### Searching crystals that contain boron for a given effective hole mass

The question is which of 11 crystals that contain boron has an effective hole mass of 0.291 mₑ, within 0.010 mₑ. The effective hole mass is calculated with PBEsol in FLEUR, for one candidate at a time.

Below, the band gap of each candidate is given. All values stem from earlier calculations.

| candidate | structure | band gap (eV) |
|---|---|---|
| AlBPN | P3m1 | 1.128 |
| B6Bi | R-3m | 0.760 |
| B2CS | R3m | 0.765 |
| AlGaB2P4 | P-42m | 0.613 |
| GaB3P4 | P-43m | 0.296 |
| BP | zinc blende | 1.116 |
| Ga2BP3 | P3m1 | 0.762 |
| AlGaB2N4 | Amm2 | 2.994 |
| BN | zinc blende | 4.289 |
| AlBP2 | P3m1 | 0.296 |
| B2SbP | P-4m2 | 0.486 |

Earlier results for crystals that contain boron show that those with a larger band gap mostly have a larger effective hole mass. This guides the choice.

The search begins with AlGaB2N4, which gives 0.610 mₑ.

This is too high. So the next candidate should have a smaller band gap. It is GaB3P4, with a band gap of 0.296 eV. It gives 0.240 mₑ.

A straight line through the last two results puts the target at a band gap of about 0.668 eV. Of the candidates left, AlGaB2P4 comes nearest, at 0.613 eV. It gives 0.292 mₑ.

This is the crystal that was looked for. The search ends here.